Question: which strain along [110] under uniaxial stress gives SiC (zinc blende) a band gap of 1.97 eV, to within 0.02 eV? Runs with VASP 6.6.1 at the G0W0@PBE level settle it. These calculations use structures relaxed with r2SCAN. Runs are available only at 0, +1.2, +2.4 and +3.6 %.

The first run, at 0 %, gives 2.20 eV. With the first run at an extreme setting and its value too high, the search can only continue to one side. +1.2 % gives 2.09 eV. A straight line through the last two runs reaches the target near +2.5 %. The nearest available setting, +2.4 %, gives 1.97 eV. The result is within tolerance, which ends the search after three runs.

All runs, in the order made:

| strain (%) | band gap (eV) |
|---|---|
| 0 | 2.20 |
| 1.2 | 2.09 |
| 2.4 | 1.97 |